Calculations in FLEUR MaX-R8.1 with PBE give the effective electron mass of one candidate at a time. The search covers 9 crystals of space group P3m1. The target is 0.436 mₑ, within 0.020 mₑ.

Below is the minimum direct gap of each candidate, taken from earlier calculations.

| candidate | minimum direct gap (eV) |
|---|---|
| YScGaN3 | 1.834 |
| MgZnCdTe3 | 0.970 |
| ZnPbTe2 | 1.034 |
| Zn3PbTe4 | 1.134 |
| ZnPbTeSe | 1.422 |
| Al3As2P | 2.011 |
| La2LuYO6 | 4.216 |
| Zn3Te2Se | 0.552 |
| ZnPbSeS | 0.999 |

The choice is guided by earlier results. In crystals of space group P3m1, a larger minimum direct gap mostly comes with a larger effective electron mass.

We start with ZnPbSeS. The result is 0.143 mₑ. Below target, so the search turns to a larger minimum direct gap. Al3As2P has 2.011 eV and gives 0.333 mₑ. This falls short. A larger minimum direct gap should help, so La2LuYO6 is tried. Its minimum direct gap is 4.216 eV, its result 1.113 mₑ. After three runs, no match has turned up. The guiding rule, together with these results, places the wanted minimum direct gap between 2.011 eV and 4.216 eV. No candidate left to try lies inside that window. Of all the crystals computed, Al3As2P came nearest, with 0.333 mₑ.